# Search among crystals that contain barium for a target band gap

This search determines which of 11 crystals that contain barium reaches a band gap of 10.0 eV within 0.3 eV. The band gap is obtained with GLLB-SC in GPAW 26.7.0, for one candidate per run. Prior to these calculations, all structures were relaxed with HSE06.

Candidates and their known mean atomic mass:

\begin{tabular}{lrr}
\hline
candidate & structure & mean atomic mass (u) \\
\hline
Ba2ZrTiO6 & Fm-3m & 50.97 \\
BaSnF6 & R-3m & 46.25 \\
BaTiO3 & R3m & 46.64 \\
BaSiF6 & R-3m & 34.93 \\
BaGeF6 & R-3m & 40.49 \\
BaO & NiAs type & 76.66 \\
BaTiO3 & Amm2 & 46.64 \\
BaZrO3 & cubic perovskite & 55.31 \\
BaCu2O2 & I4\_1/amd & 59.28 \\
BaTiO3 & P4mm & 46.64 \\
Ba3Se2S & Immm & 100.33 \\
\hline
\end{tabular}

In earlier results for crystals that contain barium, crystals with a higher mean atomic mass mostly had a smaller band gap, and this is used to direct the search. The search begins with BaCu2O2, which gives 3.5 eV. Since the value falls short of the target, the search moves to a lower mean atomic mass. BaSiF6, at 34.93 u, gives 13.2 eV. Assuming a linear relation between the last two points gives 42.96 u. The remaining candidate closest to this in mean atomic mass is BaGeF6 (40.49 u). Its value is 10.2 eV. The search is complete: the crystal sought has been identified after three runs.